Searching among crystals that contain niobium for a target shear modulus

This section seeks, among 12 crystals that contain niobium, one whose shear modulus is 98.3 GPa within 4.0 GPa. Each candidate is calculated in turn with PET-OMat-S in UPET 0.3.1. The table below lists the volume per atom of each candidate, taken from earlier calculations.

| candidate | structure | volume per atom (Å³) |
|---|---|---|
| TaNbCoRu5 | Pmm2 | 14.4 |
| Nb3V3Ru2 | R3m | 15.3 |
| Cs3NbAl2Si3 | P-62m | 34.3 |
| Hf2TiNb2C5 | I4mm | 11.6 |
| Nb3WC2 | Cm | 13.8 |
| TaNb2V3N6 | Pm | 9.9 |
| TaNb3N4 | P-6m2 | 10.9 |
| TiNbCo4 | F-43m | 12.4 |
| TaNbAsP | Imm2 | 16.9 |
| Nb2MnGe | Ama2 | 15.5 |
| HfNbO4 | Cmmm | 12.6 |
| TaNbP2 | C2 | 16.0 |

Among crystals that contain niobium, a larger volume per atom has mostly gone with a lower shear modulus in earlier results, and the choice of candidates follows this.

First, Cs3NbAl2Si3 is calculated, giving a shear modulus of 14.3 GPa.

Too low a result points to a smaller volume per atom, and TaNbAsP, at 16.9 Å³, is calculated next, yielding 100.1 GPa.

TaNbAsP meets the target with 100.1 GPa, after two runs.